A crystal with a set change in volume per atom among point defects in crystals that contain sulfur

Which of 11 point defects in crystals that contain sulfur has a change in volume per atom of -2.515 %, within 0.100 %? The change in volume per atom is calculated with LDA in VASP 6.6.1, one candidate at a time. For each candidate, the distance to the site's neighbours from earlier calculations is as follows:

| candidate | crystal structure | defect | mean distance to neighbours (Å) |
|---|---|---|---|
| Mo2TeSe2S | P3m1 | 25% As | 2.5397 |
| Sn2SeS3 | P3m1 | As-doped, cell of 24 atoms | 2.7065 |
| HgPbTeS | R3m | Li-doped, cell of 32 atoms | 2.6702 |
| ZnAlInS4 | I-4 | Ge-doped, cell of 35 atoms | 2.3986 |
| IrSbS | Pmn2_1 | Se-doped, cell of 24 atoms | 2.5260 |
| Mg4Se3S | R3m | Cl-doped, cell of 32 atoms | 2.6119 |
| WSeS | P-3m1 | 12.5% P | 2.4152 |
| WMoS4 | P-3m1 | 12.5% Cl | 2.5440 |
| CdS | wurtzite | 12.5% Mn | 2.3550 |
| Zn5CdTe3S3 | P3m1 | Bi-doped, cell of 36 atoms | 2.6132 |
| ZnCdSeS | R3m | Te-doped, cell of 28 atoms | 2.6231 |

Among point defects in crystals that contain sulfur, earlier results link a larger distance to the site's neighbours to a larger change in volume per atom in most cases. The search uses this.

1. Candidate one is Te-doped ZnCdSeS, at 1.552 %.
2. The value exceeds the target, which points to a smaller distance to the site's neighbours. CdS with 12.5% Mn, with 2.3550 Å, gives -2.508 %.

This crystal is the one sought, and the search ends.